Screening crystals of space group Pmm2 for a given density

Which of 10 crystals of space group Pmm2 has a density of 10.8 g/cm³, within 0.2 g/cm³? The density is calculated with LDA in SIESTA 5.4.2, one candidate at a time. The following table gives the mean atomic mass of each candidate, known before the search.

| candidate | mean atomic mass (u) |
|---|---|
| Ti2PdPtSiGe | 83.0 |
| YScAlInN4 | 41.5 |
| Al3Ga3As5N | 56.6 |
| Mg2Zn2Te3S | 74.3 |
| HfAlCoCu | 82.0 |
| ZrTiN2Cl2 | 39.7 |
| Al3P5N8 | 21.7 |
| AlIn3As4 | 83.9 |
| BaSrZr2O6 | 50.3 |
| Ag5PdSn2 | 110.4 |

The choice of the next candidate follows a trend from earlier results for crystals of space group Pmm2: where the mean atomic mass is higher, the density is mostly higher as well.

The first candidate is BaSrZr2O6. Its density comes out as 6.0 g/cm³. The result falls short of the target. Next comes AlIn3As4, whose mean atomic mass is higher at 83.9 u. Result: 5.3 g/cm³. The result for AlIn3As4 moved away from the target, against the rule of thumb. The mean atomic mass alone does not decide the outcome. The search continues. Since the value is below the target, the search moves to a higher mean atomic mass. Ag5PdSn2, at 110.4 u, yields 10.7 g/cm³. The search ends with this crystal.